Question: which of 11 crystals that contain tantalum reaches a density of states near the Fermi level of 0.56 states/eV per atom, within 0.02 states/eV per atom? I compute candidates one by one using HSE06 in the unnamed code. For each candidate, the volume per atom is already known from earlier calculations:

| candidate | volume per atom (Å³) |
|---|---|
| BaNaTa2O6 (P4/mmm) | 13.0 |
| TaPt5 (C2/m) | 15.4 |
| TaWN2 (P3m1) | 12.3 |
| TaNb2W5 (I4/mmm) | 16.4 |
| ZrTaC2 (R-3m) | 11.8 |
| Ta3Mo2 (R-3m) | 16.8 |
| TaNiGe (P6_3mc) | 14.3 |
| TaAlNi2 (Heusler) | 13.1 |
| Ta2WCN2 (Pm) | 11.2 |
| TaRuGe (P-6m2) | 15.1 |
| ZrTaNb2N4 (P3m1) | 10.8 |

Among crystals that contain tantalum, a larger volume per atom has mostly gone with a higher density of states near the Fermi level in earlier results. This guides which candidate I try next. Starting with TaNb2W5, I obtain 0.45 states/eV per atom. Since the value falls short, I move to a larger volume per atom and choose Ta3Mo2 (16.8 Å³). The result is 0.56 states/eV per atom. That puts it within the tolerance of the target, so this is the crystal sought, found after two runs.